An ionisation energy of 5.999 eV, within 0.100 eV, is sought among 11 films with (11-20) faces. Candidates are calculated one after another with r2SCAN in the unnamed code. Before the calculations, all structures were relaxed with PBE. The band gap of every candidate is known from earlier calculations. It is listed in the following table.

```
candidate           crystal structure    film  band gap (eV)
MgZn3O4(11-20)                   R-3m   6.1 Å          0.929
AlGaPN(11-20)                     R3m   3.5 Å          0.909
Cd3TeS2(11-20)                  P-3m1   4.0 Å          2.304
MgTiO3(11-20)                     R-3   5.1 Å          3.556
Si2GeC(11-20)                     R3m   3.4 Å          0.758
NaFeO2(11-20)                    R-3m   9.2 Å          0.628
GaInAs2(11-20)                    R3m  10.6 Å          1.010
Al2Ga2SbAs3(11-20)                R3m   4.1 Å          1.968
Y2Ni2BiSb(11-20)                  R3m   4.5 Å          0.436
GaInAsN(11-20)                    R3m   3.7 Å          1.538
NaLaSeO(11-20)                    R3m  16.0 Å          2.122
```

For films with (11-20) faces, earlier results link a larger band gap with a higher ionisation energy in most cases. The choice of the next candidate followed this rule.

The first candidate is NaFeO2(11-20). Its ionisation energy is 3.606 eV. The value is too low. The search moves to a larger band gap. Cd3TeS2(11-20), with 2.304 eV, gives 5.982 eV. This is the crystal that was looked for. No further crystals were checked.